Runs with PBE in VASP are used to determine the strain along [1-100] under uniaxial stress at which MoN (NiAs type) has a mean nearest-neighbour distance of 2.181 Å, within 0.001 Å. Results can only be obtained for -1.5, 0, +1.5 and +3 %.

The initial calculation, at 0 %, returns 2.179 Å.

At this stage the result is too low. It is known that stretching a crystal usually moves its atoms apart, so the search moved to +1.5 %, which gave 2.182 Å. This meets the target within the tolerance, so the search is complete after two runs.